For Sb2S3 (single layer), the share of S replaced by Se is sought at which the formation energy comes to -0.2411 eV/atom, with a tolerance of 0.0050 eV/atom. Each run is a PBEsol calculation in GPAW. Calculations are available only at 0, 16.7, 66.7, 83.3 and 100 %.

A first calculation at 100 % yields -0.2111 eV/atom. A value that is too high at the extreme setting of the range leaves only one direction open. The search continued with 66.7 % and obtained -0.2272 eV/atom. A straight line through the last two runs reaches the target at about 38 %. The nearest available setting is 16.7 %, which gives -0.2502 eV/atom. The search ends without a suitable setting. The target -0.2411 eV/atom lies between the results for the neighbouring settings 16.7 % and 66.7 %, but neither falls within the tolerance. The closest is 16.7 %, with -0.2502 eV/atom, and a straight line between the two results reaches the target at about 36 %.